## Which of the crystals of space group R-3 has the wanted longitudinal speed of sound

Which of 14 crystals of space group R-3 has a longitudinal speed of sound of 5.8 km/s, within 0.1 km/s? I calculated the longitudinal speed of sound for one candidate at a time, using PET-OMAD-S in UPET.

Below is the volume per atom of each candidate, taken from earlier calculations.

<table>
<tr><th>candidate</th><th>volume per atom (Å³)</th></tr>
<tr><td>CdGeO3</td><td>11.372</td></tr>
<tr><td>Pd3PtAs8</td><td>17.936</td></tr>
<tr><td>Li2NbSbSe6</td><td>21.606</td></tr>
<tr><td>Li2TaNbO6</td><td>10.566</td></tr>
<tr><td>MoTe3O12</td><td>12.794</td></tr>
<tr><td>MgTiS3</td><td>18.692</td></tr>
<tr><td>MgPdF6</td><td>12.281</td></tr>
<tr><td>CuAu5Sn6</td><td>21.826</td></tr>
<tr><td>CdSnF6</td><td>15.616</td></tr>
<tr><td>CuAg4AuSn6</td><td>21.752</td></tr>
<tr><td>CdPdF6</td><td>13.701</td></tr>
<tr><td>MgTiSe3</td><td>21.644</td></tr>
<tr><td>Li2WGeO6</td><td>9.539</td></tr>
<tr><td>Na2MoSiO6</td><td>9.936</td></tr>
</table>

Earlier results for crystals of space group R-3 point to a rule that holds for most of them: a larger volume per atom goes with a lower longitudinal speed of sound. The candidates were picked on that basis.

For Li2NbSbSe6, the first candidate, the result is 3.5 km/s.

Below the target. CdSnF6 has a smaller volume per atom, 15.616 Å³, and gives 2.7 km/s.

Against the rule of thumb, CdSnF6 moved the value away from the target. The volume per atom evidently does not decide alone. I continued from there. Since the value is too low, the next choice is Li2WGeO6, whose volume per atom is smaller at 9.539 Å³. The result is 6.8 km/s.

The last two results give a linear estimate of about 11.021 Å³ for the volume per atom. Among the remaining candidates, CdGeO3 is nearest at 11.372 Å³. It gives 5.9 km/s.

This is the crystal I was looking for, so the search ends here.